Looking for the pressure that gives HfO2 (rutile) the wanted minimum direct gap

We want the minimum direct gap of HfO2 (rutile) at 5.554 eV, within 0.008 eV, and need the pressure that gets us there. Method: G0W0@PBE, program: VASP. Before these calculations, all structures had been relaxed with PBE. The available settings are limited to 0, 3, 6 and 12 GPa, and the answer must be sought among these.

At 12 GPa the first run comes out at 5.646 eV.

Since the first run already used an extreme setting and its value was too high, the search can only move one way. 3 GPa is next and gives 5.506 eV.

The linear estimate says about 6.1 GPa. We ran the nearest available setting, 6 GPa, and got 5.554 eV.

That is within the tolerance, so the search stops here after three runs.

Here are all the runs from above, in the order they were made:

| pressure (GPa) | minimum direct gap (eV) |
|---|---|
| 12 | 5.646 |
| 3 | 5.506 |
| 6 | 5.554 |